**How the biaxial strain in the (001) plane was adjusted to set the in-plane stress of ReO3 (ReO3 type)**

The task was to find the biaxial strain in the (001) plane that brought the in-plane stress of ReO3 (ReO3 type) to -18.16 GPa, within 2.00 GPa. Each run was a PBE calculation done in SIESTA 5.4.2. We restricted ourselves to -2.4, -1.2, +1.2 and +2.4 %, because no calculations could be carried out at any other setting.

Our first run was at +1.2 %. It gave 7.60 GPa.
We were too high at this stage. Since more stretching needs more tensile stress, we moved to -2.4 %, on the side that should correct this. That run gave -18.71 GPa.
This met the target of -18.16 GPa within the tolerance, so we stopped.